The target is a transverse speed of sound of 2.6 km/s, with a tolerance of 0.1 km/s, and the candidates are 14 crystals of space group P2/m. Their transverse speed of sound is calculated one by one with PBE in VASP. The mean atomic mass of every candidate is already known and is listed in the following table.

\begin{tabular}{lr}
\hline
candidate & mean atomic mass (u) \\
\hline
Si3SnO8 & 27.58 \\
ZrSi3O8 & 25.29 \\
ScInCu2O4 & 43.86 \\
AgW3 & 164.85 \\
TaW3 & 183.12 \\
Y2ScAlN4 & 38.22 \\
NaLiSc2F8 & 22.65 \\
CrFeB8 & 19.43 \\
Al2CuAg & 56.34 \\
Ti4Si3Ge & 43.54 \\
Ba4SnPbO8 & 71.66 \\
HfSi3O8 & 32.56 \\
Zr3GeO8 & 39.52 \\
AlInCu2O4 & 41.61 \\
\hline
\end{tabular}

Among crystals of space group P2/m, earlier results show that those with a higher mean atomic mass mostly have a lower transverse speed of sound. This trend guided the choice of candidates.

The search begins with AlInCu2O4, for which the calculation gives 3.1 km/s. With the result too high, Al2CuAg is chosen next for its higher mean atomic mass of 56.34 u. It gives 2.2 km/s. The last two results define a straight line that reaches the target at a mean atomic mass of about 49.79 u. Of the candidates not yet calculated, ScInCu2O4 (43.86 u) is closest, and its result is 2.7 km/s. This crystal is therefore the one that was sought, found after three runs.